Among 13 crystals that contain magnesium, the one with a minimum direct gap of 1.478 eV, within 0.060 eV, is sought. The minimum direct gap is calculated for one candidate at a time, with WC in GPAW 26.7.0.

Values of volume per atom from earlier calculations are available for all candidates. They are shown here.

```
candidate,volume per atom (Å³)
Mg3Sb2 (P-3m1),25.71
MgZnO2 (R3m),11.84
Mg3Zn3Se2S4 (P3m1),21.94
MgO (rock salt),9.40
SrMg2As2 (P-3m1),24.66
Mg3P2 (P-3m1),19.26
Ca2MgSe3 (P-3m1),23.63
Mg2SeS (P-4m2),24.29
Mg3As2 (P-3m1),21.10
Mg2SeS (R-3m),18.85
Mg3HgSe2S2 (P3m1),25.10
MgAl2S4 (spinel),18.74
Mg4PI5 (P-62m),34.34
```

For crystals that contain magnesium, earlier results indicate that a larger volume per atom mostly goes with a smaller minimum direct gap. The candidates are chosen with this in mind.

1. First, Mg3Sb2 is calculated. The result is 1.123 eV.
2. The value is too low. The next candidate, Ca2MgSe3, has a smaller volume per atom (23.63 Å³). For it, 2.710 eV is obtained.
3. From a straight line through the last two results, about 25.24 Å³ is expected for the volume per atom. Mg3HgSe2S2 is nearest among those left, with 25.10 Å³. It gives 1.111 eV.
4. Too low a value is found. Next comes Mg2SeS (P-4m2), whose volume per atom is smaller, at 24.29 Å³. The result is 2.687 eV.
5. The result is too high. A larger volume per atom is therefore sought. SrMg2As2 is chosen (24.66 Å³), and it gives 1.515 eV.

The search ends with SrMg2As2. Its result, 1.515 eV, meets the target of 1.478 eV. The total is five runs.